# Crystals with the wurtzite structure: matching a target band gap

The task is to find which of 10 crystals with the wurtzite structure has a band gap of 2.363 eV, within 0.100 eV. The band gap is calculated for one candidate at a time, with MS2 in GPAW 26.7.0. Relaxation of the structures was done first, with r2SCAN.

Known values of the mean atomic mass for the candidates are these.

| candidate | mean atomic mass (u) |
|---|---|
| AlP | 28.98 |
| InSb | 118.29 |
| SiGe | 50.36 |
| GeSn | 95.67 |
| InN | 64.41 |
| GaSb | 95.74 |
| ZnS | 48.72 |
| SiSn | 73.40 |
| CdSe | 95.69 |
| InBi | 161.90 |

Earlier results for crystals with the wurtzite structure show a trend. Those with a higher mean atomic mass mostly have a smaller band gap. This guides the choice. The rule applies only to crystals with the wurtzite structure.

A first calculation for InSb gives 0.000 eV. Too low. The next pick is AlP, whose mean atomic mass is lower, at 28.98 u. The result is 2.396 eV. That is the crystal looked for. No further candidates are needed.